This section follows a search through 12 crystals of space group Pmn2_1 that contain silicon for a shear modulus of 88 GPa, with a tolerance of 2 GPa, where each candidate was calculated in turn with PET-OMAD-S in UPET 0.3.1. Earlier calculations give the formation energy of every candidate, and these values are collected in the following table.

```
candidate,formation energy (eV/atom)
TiPdSi2,-0.620
SiGe7,0.010
TaPtSi2,-0.453
Lu2Ru2SiGe,-0.827
HfPtSi2,-0.707
ScVSi2,-0.664
ZrTiSi2,-0.929
PtIrSi2,-0.770
PdPtSi2,-0.690
Si2Ge3Pb,0.152
Pt2SiGe,-0.623
Si2Ge3Sn,0.048
```

Among crystals of space group Pmn2_1 that contain silicon, a higher formation energy has mostly gone along with a lower shear modulus in earlier results, which served as a guide in this search. The first calculation, for ScVSi2, gives a shear modulus of 84 GPa. The value is too low, which points to a crystal with a lower formation energy, and PtIrSi2, whose formation energy is −0.770 eV/atom, yields 87 GPa. This is the crystal the search was looking for, so no further candidates were examined.